Question: which of 9 films with (001) faces that contain silver has a surface energy of 1.019 J/m², within 0.040 J/m²? The surface energy is calculated with PET-MAD-S 1.6 in UPET 0.3.1, one candidate at a time. Mean nearest-neighbour distance for each candidate, from earlier calculations:

| candidate | crystal structure | film | mean nearest-neighbour distance (Å) |
|---|---|---|---|
| Zr2Ag(001) | I4/mmm | 6.0 Å | 2.94 |
| AgCl(001) | rock salt | 16.3 Å | 2.73 |
| Li2AgSn2(001) | I4_1/amd | 9.9 Å | 2.76 |
| Cs2AgF4(001) | I4/mmm | 14.8 Å | 2.44 |
| AgBr(001) | rock salt | 14.2 Å | 2.83 |
| Ag2Se(001) | P2_12_12_1 | 7.7 Å | 2.55 |
| AlAg8(001) | I4/mmm | 4.1 Å | 2.78 |
| Ag(001) | fcc | 8.1 Å | 2.87 |
| AgAu2Sn(001) | Cmcm | 4.9 Å | 2.86 |

The choice follows a trend seen in earlier results for films with (001) faces that contain silver. There, a larger mean nearest-neighbour distance mostly means a higher surface energy.

Starting with Ag2Se(001) gives a surface energy of 0.312 J/m². Too low, so the search moves to a larger mean nearest-neighbour distance. AgCl(001) has 2.73 Å and gives 0.203 J/m². The result for AgCl(001) moved away from the target, against the rule of thumb. So the mean nearest-neighbour distance is not all that counts. The search goes on. Being too low, this value points to a crystal with a larger mean nearest-neighbour distance. Ag(001), with 2.87 Å, is calculated next and gives 1.043 J/m². That matches 1.019 J/m². Search done after three runs.